## Which of the crystals that contain aluminium has the wanted effective electron mass

The task is to find, among 11 crystals that contain aluminium, a crystal whose effective electron mass is 0.453 mₑ within 0.030 mₑ. Calculations with PBEsol in SIESTA treat one candidate after another. The geometries come from an earlier relaxation with r2SCAN.

Known from earlier work, the band gap of each candidate is shown below.

| candidate | band gap (eV) |
|---|---|
| Li2AlGaO4 (Pc) | 4.1 |
| ZrAl2PbO6 (P4/mmm) | 1.7 |
| Al6Sb4AsP (Pm) | 0.6 |
| Ga3AlN4 (Pm) | 2.5 |
| KAlSnO4 (P31c) | 2.7 |
| AlGa3InN5 (Cm) | 0.8 |
| Y2ScAlO6 (P-6m2) | 3.1 |
| AlGaO3 (Pnma) | 2.7 |
| Al8As5P3 (P2) | 1.3 |
| NbAlSi2O8 (I-4m2) | 3.0 |
| Sc2Al3InN6 (Cm) | 1.7 |

Previous work on crystals that contain aluminium shows that their band gaps and effective electron masses mostly increase together, which guides the selection.

We begin with Ga3AlN4. Its effective electron mass comes out as 0.209 mₑ. Since the value falls short of the target, Y2ScAlO6 follows, with a larger band gap of 3.1 eV. It yields 0.892 mₑ. To lower the result, we choose KAlSnO4, whose band gap of 2.7 eV is smaller. The calculation gives 0.457 mₑ. With a value this close to the target of 0.453 mₑ, this crystal is the answer, found after three runs.